# Finding the volume per atom that gives ZnCu (CsCl type) the wanted pressure

The task here is to find the volume per atom at which ZnCu (CsCl type) has a pressure of 4.3 GPa, allowing 0.2 GPa either way. The calculations use HSE06 in VASP 6.6.1. For this question, I am limited to 12.051, 12.444, 12.456, 12.837 and 13.036 Å³.

A run at 13.036 Å³ comes first, and it yields 0.5 GPa. My result is too low at this point. Since a smaller volume means a higher pressure, the next setting should be 12.456 Å³. It gives 4.0 GPa. The linear estimate from the last two runs puts the target at about 12.406 Å³. The nearest setting I can use is 12.444 Å³, and there I get 4.8 GPa. I have to stop here without a setting that works. The target, 4.3 GPa, falls between the results for 12.444 Å³ and 12.456 Å³, and these are adjacent settings. The nearer result belongs to 12.456 Å³ (4.0 GPa). Linear interpolation gives about 12.451 Å³ for the target.